Target: a lattice thermal conductivity at 300 K of 55.33 W/(m K) (tolerance 2.00 W/(m K)) for MgO (rock salt), adjusted through the pressure. Method: PBEsol, VASP. Within this data set, the setting takes the values 0, 3, 6 and 12 GPa only.

Starting at 3 GPa, the calculation gives 65.72 W/(m K).
Too high. With only one run, the direction is unknown, so 6 GPa was tried next. The result is 75.66 W/(m K).
The last two results, connected by a straight line, meet the target at about -0.1 GPa. At 0 GPa, the closest available setting, the result is 56.42 W/(m K).
The deviation from the target of 55.33 W/(m K) is within the tolerance, and the search ends after three runs.